For 11 crystals that contain scandium, the task is to find one whose Debye temperature equals 622.5 K within 10.0 K, by calculating the Debye temperature of single candidates in MACE with MACE-MPA-0+D3(BJ). The candidates and their previously known mean atomic masses are as follows.

| candidate | mean atomic mass (u) |
|---|---|
| ScAlInN3 (P2_1/m) | 38.1 |
| Sc2CdO4 (spinel) | 38.0 |
| Y2ScAlO6 (P-6m2) | 34.6 |
| Sc3AlGaN5 (I4mm) | 30.2 |
| ScIn2Cu3O6 (C2/m) | 46.8 |
| LuScTa2O8 (P2) | 59.2 |
| ScAlIn2N4 (P-42m) | 44.7 |
| CsScHf2O6 (Amm2) | 63.1 |
| Lu2ScGaO6 (P-6m2) | 56.1 |
| Sc2AlGa2N5 (C2/m) | 32.6 |
| ScInCu2O4 (P312) | 43.9 |

The choice of candidates is guided by earlier results for crystals that contain scandium, in which a higher mean atomic mass mostly goes with a lower Debye temperature.

Starting with ScAlIn2N4, a value of 422.6 K was obtained. To bring the value up, the next pick had a lower mean atomic mass. It was Sc3AlGaN5, whose mean atomic mass was 30.2 u, and the result was 807.2 K. A linear estimate from the last two points places the target near a mean atomic mass of 37.2 u. The closest remaining candidate is Sc2CdO4, at 38.0 u, which yielded 460.3 K. Joining the last two results by a straight line, the target corresponds to a mean atomic mass of approximately 34.4 u. The calculation for Y2ScAlO6, the nearest remaining candidate at 34.6 u, gave 552.9 K. A straight line through the last two results put the target at a mean atomic mass of about 32.0 u. Of the remaining candidates, Sc2AlGa2N5 came nearest (32.6 u) and gave 673.4 K. The search was ended without a match. On the basis of the results so far and the rule that guided the search, the wanted crystal is expected to have a mean atomic mass between 32.6 u and 34.6 u, but none of the untried candidates falls in that range. The closest result was obtained for Sc2AlGa2N5, at 673.4 K.